We now ask which of 12 crystals of 5 elements has a volume per atom of 25.03 Å³, within 0.80 Å³. The volume per atom is calculated with PBEsol in ABINIT, one candidate at a time. The table below lists the mean atomic mass of each candidate, which is already known.

```
candidate            mean atomic mass (u)
BaCaWMoO8 (I-4)                     48.77
Ga2In2SbAsP2 (Cm)                   78.46
BaSrHfTiO6 (Pmm2)                   54.73
ScNbSiGeO8 (I-4m2)                  30.55
NaLiGeTeO6 (R3)                     32.62
ZnCdSiGeO6 (R3)                     37.45
AlGa2InSb3P (Pm)                    84.69
Ca3Ga3GeSn2H3 (R3)                  53.54
Zn2Pb2TeSe2S (P3m1)                107.85
Rb2Au6P2IBr (P3m1)                 135.13
Ca3Ga3Ge2SnH3 (R3)                  49.70
CsPbIBrCl (Pmmm)                   116.47
```

For crystals of 5 elements, earlier results suggest a simple trend: the mean atomic mass and the volume per atom tend to rise together, so a higher mean atomic mass mostly means a larger volume per atom. We let this trend guide the search. We begin with ScNbSiGeO8, which gives 10.76 Å³. We are below the target, and a crystal with a higher mean atomic mass comes next: AlGa2InSb3P, at 84.69 u. Its result is 27.88 Å³. The last two results give a linear estimate. The target should lie at a mean atomic mass of about 75.68 u. Among those left, Ga2In2SbAsP2 is closest at 78.46 u. It yields 25.48 Å³. This is close enough to the target, so we have found the crystal in question.